**Target density for Co2PCl (R3m): a scan over pressure**

We seek the pressure for which the density of Co2PCl (R3m) equals 4.753 g/cm³ within 0.020 g/cm³. The calculations are done with rev-vdW-DF2 using VASP 6.6.1. The set of possible settings was limited to 0, 1, 2 and 4 GPa.

A first calculation at 0 GPa returns 4.633 g/cm³.
The value obtained so far is too low. Since pressure raises the density, the search moves to 1 GPa. This run gives 4.748 g/cm³.
This is close enough to the target value of 4.753 g/cm³. The search therefore ends.